**The strain normal to the plane of WO3 (P4/nmm) as a function of biaxial strain in the (001) plane**

At which biaxial strain in the (001) plane does the strain normal to the plane of WO3 (P4/nmm) come to 2.073 %, within 0.200 %? We answer this with calculations using PET-MAD-S 1.6 in UPET. The settings available for the runs were -1.6, -0.8, +0.8 and +1.6 %, and no others.

The first run, at +1.6 %, gives -1.497 %. The value so far is too low. Since a crystal that is stretched in a plane usually gets thinner across it, the next setting should lie on the side that corrects this, so we try +0.8 %, which gives -0.817 %. We are closer, but not there yet, so we continue in the same direction to -0.8 %, which gives 0.922 %. A straight line through the last two runs reaches the target at about -1.86 %. The nearest available setting is -1.6 %, which gives 2.001 %. With this result inside the tolerance, we can stop the search.